This memo sets out a search for the strain along [100] under uniaxial stress giving MnCoSb4 (P2/m) a transverse strain of 1.2 % within 0.1 %, using MACE-MPA-0 calculations in MACE. Only the settings -2, -1, +1 and +2 % are available for calculation.

The initial run was made at -1 % and gave 0.6 %.
The result stands too low, and a crystal that is stretched in one direction usually shrinks across it. On that basis -2 % is chosen next and gives 1.2 %.
The result is within tolerance of the target of 1.2 %, and the search closes here.